At what biaxial strain in the (001) plane is the minimum direct gap of ZrSO (P2_13) 2.951 eV, to within 0.010 eV? We find out with PW91 calculations in SIESTA 5.4.2. The geometries are those relaxed beforehand with PBEsol. Runs are possible only at 0, +0.75, +1.5 and +2.25 %.

The first try uses 0 % and yields 3.030 eV. The opening run takes an extreme setting. Its value comes out too high, so only the settings on one side stay in play. Next is +1.5 %, which gives 2.878 eV. A straight line through the last two results puts the target at roughly +0.78 %. At +0.75 %, the nearest setting available, the value is 2.951 eV. This meets the target of 2.951 eV within the tolerance, and the search stops.